Can one of 11 crystals of space group Imm2 that contain oxygen reach a band gap of 3.9 eV? A match within 0.1 eV counts. We test candidates one after another with PBE, run in Quantum ESPRESSO.

Past calculations have worked out the volume per atom for each of these crystals. The table below collects them.

\begin{tabular}{lr}
\hline
candidate & volume per atom (Å³) \\
\hline
TiVO4 & 11.4 \\
LaAl2BiO6 & 11.1 \\
TiSnPb2O6 & 13.6 \\
LaScAl2O6 & 10.5 \\
MgHfAl2O6 & 9.8 \\
NaNO2 & 14.1 \\
BaSrTi2O6 & 12.9 \\
NaLi2N3O6 & 11.8 \\
BaHfAl2O6 & 11.3 \\
HfAl2PbO6 & 10.9 \\
ZrHfTi2Pb4O12 & 14.2 \\
\hline
\end{tabular}

The choice follows a trend seen in earlier results for crystals of space group Imm2 that contain oxygen. In these crystals, the band gap mostly falls as the volume per atom rises. A larger volume per atom usually means a smaller band gap. First up is ZrHfTi2Pb4O12, with a band gap of 2.3 eV. That is too low. So the next crystal should have a smaller volume per atom. We pick TiVO4, with 11.4 Å³. It gives 0.0 eV. Against expectation, TiVO4 moved the value away from the target. The volume per atom is only part of the story. We keep looking. To bring the value up, we need a smaller volume per atom. MgHfAl2O6 has 9.8 Å³ and gives 4.0 eV. The result is within the tolerance of the target value. This crystal is the answer.